# A search for lattice parameter c among crystals of space group P6_3mc that contain selenium

Among 9 crystals of space group P6_3mc that contain selenium, which one reaches a lattice parameter c of 13.09 Å, within 0.10 Å? Calculations with PET-OMAD-S in UPET go through them one at a time.

Each candidate's mean atomic mass is already available. Here they are.

| candidate | mean atomic mass (u) |
|---|---|
| ZnSe | 72.18 |
| MgHgSe2 | 95.71 |
| Zn3Se2S | 64.36 |
| CdPbSe2 | 119.39 |
| MgPbSe2 | 97.36 |
| Zn2SeS | 60.45 |
| MgCdSe2 | 73.66 |
| Cd2SeS | 83.96 |
| MgZnSe2 | 61.91 |

The choice is guided by a trend seen earlier for crystals of space group P6_3mc that contain selenium: those with a higher mean atomic mass tend to have a larger lattice parameter c. The search opens with CdPbSe2, and the result is 15.46 Å. That is too high, so a crystal with a lower mean atomic mass is next: MgPbSe2, whose mean atomic mass is 97.36 u. It gives 16.10 Å. The result for MgPbSe2 moved away from the target, against the rule of thumb, so mean atomic mass is not all that counts. The search goes on. To bring the value down, we take ZnSe, a crystal with a lower mean atomic mass of 72.18 u. The result is 13.04 Å. That is a match, which ends the search after three runs.